### Selecting from crystals of space group Fmm2 by bulk modulus

Using PBEsol in VASP, we calculate the bulk modulus of 10 crystals of space group Fmm2 one at a time until we find one that reaches 57.5 GPa within 0.7 GPa.

The table below gives the mean nearest-neighbour distance of every candidate, taken from earlier calculations.

| candidate | mean nearest-neighbour distance (Å) |
|---|---|
| Si3Ge2C3 | 1.9856 |
| Sc2Ag2TeSe3 | 2.5983 |
| Al2GaInSb2As2 | 2.5457 |
| AlGaIn2As2P2 | 2.4495 |
| Si2GeSn | 2.4446 |
| Zn2Cd2SeS3 | 2.3973 |
| Al2Ga2SbAs3 | 2.4802 |
| Cs2SnBr3Cl3 | 2.7930 |
| GaCd2AgSe2S2 | 2.4128 |
| In2CdSnAs2P2 | 2.5634 |

Our choice is guided by earlier results for crystals of space group Fmm2, in which a larger mean nearest-neighbour distance mostly went along with a lower bulk modulus.

Beginning with Al2Ga2SbAs3, we find a bulk modulus of 65.6 GPa. This is too high, so a crystal with a larger mean nearest-neighbour distance is chosen next: Al2GaInSb2As2, with a mean nearest-neighbour distance of 2.5457 Å. It gives 57.6 GPa. The result lies close enough to the target of 57.5 GPa, and this crystal is therefore the one sought.